# Locating a target bulk modulus within a set of crystals of space group Cm

Among 15 crystals of space group Cm, we searched for one with a bulk modulus of 110.95 GPa, within 7.00 GPa, calculating one candidate at a time with UPET at the PET-OMat-S level.

For each candidate, the table below gives the volume per atom obtained in earlier calculations.

```
candidate      volume per atom (Å³)
Al3In2Sb3As2                   29.5
In6SbAs4P                      30.2
AlGaIn4As3P3                   26.0
Si4Ge3SnPbC3                   17.8
Ta3SbN4O4                      13.8
CoCu4Ag                        12.7
Zr2Ti3MoN6                     10.6
Hf5P2CN2                       14.5
NbVAs4                         17.4
ZnBe2CdTe3Se                   25.8
Co2Ni3Cu2                      11.1
AlGa5Bi6                       33.9
Ba4Y2ScAlSe10                  30.5
Si9Ge2Sn                       22.0
B2PN                            9.0
```

For crystals of space group Cm, earlier results indicate that the bulk modulus is mostly lower where the volume per atom is larger. We use this to guide the choice. Calculated first, Al3In2Sb3As2 has a bulk modulus of 48.74 GPa. Since the result falls short of the target, we moved to a smaller volume per atom and calculated Si9Ge2Sn (22.0 Å³), obtaining 75.98 GPa. On a linear estimate, the target should be met at a volume per atom near 12.4 Å³. CoCu4Ag, with a volume per atom of 12.7 Å³, is the nearest of the remaining crystals and gives 132.91 GPa. A linear estimate from the last two results places the target near a volume per atom of 16.3 Å³. The closest remaining candidate is NbVAs4, with 17.4 Å³. It gives 109.43 GPa. NbVAs4 reaches 109.43 GPa and thus meets the target, after a total of four runs.